The question considered here is at which biaxial strain in the (001) plane the mean nearest-neighbour distance of Hf3PbO8 (Immm) reaches 2.0604 Å, to within 0.0020 Å. It is answered by calculations with rev-vdW-DF2 in CP2K. Calculations can be performed only at the following settings: -3, -2, -1 and 0 %.

The initial run is made at 0 %. It gives 2.0827 Å.

At this stage the result is too high. It is known that stretching a crystal usually moves its atoms apart, and the search therefore moves to -2 %, where the value is 2.0600 Å.

The result is thus close enough to the target, and the search is complete after two runs.

If one interpolates between the runs, the setting for exactly 2.0604 Å is about -1.96 %.